### Tuning the mean nearest-neighbour distance of Cd3SeS2 (P3m1) by biaxial strain in the (0001) plane

The mean nearest-neighbour distance of Cd3SeS2 (P3m1) is to be brought to 2.559 Å, within 0.001 Å, by choosing the biaxial strain in the (0001) plane. The calculations use UPET 0.3.1 with PET-OMAD-S. Calculations can be done at -1.5, -0.75, 0, +0.75 and +1.5 % and at no other setting.

At 0 %, the first run gives 2.549 Å. It is known that stretching a crystal usually moves its atoms apart. With the current value too low, the search continues at +0.75 %, which yields 2.554 Å. By a linear estimate from the last two runs, the target lies at about +1.50 %. The next run is at +1.5 %, the nearest available setting, and gives 2.559 Å. This is within the tolerance, and the search ends.